# Search among crystals of two elements for a target band gap

Candidates are taken from 13 crystals of two elements and calculated one by one with GPAW 26.7.0 at the RPBE level, until one has a band gap within 0.200 eV of 2.537 eV. The calculations use structures previously relaxed with PBE+D3(BJ).

Mean atomic mass of the candidates, known in advance:

| candidate | mean atomic mass (u) |
|---|---|
| AsF5 (I4/m) | 28.3 |
| NbSe2 (R3m) | 83.6 |
| VSe2 (CdI2 type) | 69.6 |
| SnSe2 (CdI2 type) | 92.2 |
| NbF5 (I4/m) | 31.3 |
| TiCl4 (C2/c) | 37.9 |
| SnCl4 (C2/c) | 52.1 |
| Nb2O5 (Pbam) | 38.0 |
| Nb2O5 (Pmmn) | 38.0 |
| HfCl4 (C2/c) | 64.1 |
| ZrCl4 (C2/c) | 46.6 |
| WSe2 (P6_3/mmc) | 113.9 |
| ZrS2 (CdI2 type) | 51.8 |

Trend used for selection, valid for crystals of two elements: a higher mean atomic mass usually goes with a smaller band gap, according to earlier results.

The first candidate is VSe2. Its band gap is 0.000 eV. Too low. Next candidate with a lower mean atomic mass: AsF5 (28.3 u), result 3.812 eV. The result exceeds the target. The next choice, ZrS2, has a higher mean atomic mass of 51.8 u and gives 0.620 eV. Linear estimate from the last two results: mean atomic mass ≈ 37.7 u. Nearest remaining candidate: TiCl4 (37.9 u), result 2.407 eV. This crystal is the one that was looked for.